The question here is the biaxial strain in the (010) plane at which AlInCu2O4 (C2/m) attains a band gap of 0.798 eV, within 0.010 eV, and it is answered by calculations with PBEsol in VASP. Runs could be performed at -1, -0.5, 0, +0.5 and +1 % and at no other settings.

At +0.5 %, the first run yields 0.859 eV. Too high as it stands, the result leaves the direction open, so the next run is placed at 0 %. It gives 0.914 eV.

The last two runs, joined by a straight line, point to about +1.05 %. The closest available setting, +1 %, gives 0.802 eV. Since this is within the tolerance of the target value, the search was complete after three runs.

The runs described above are collected in the table below, in the order in which they were carried out.

```
strain (%)  band gap (eV)
0.5                 0.859
0                   0.914
1                   0.802
```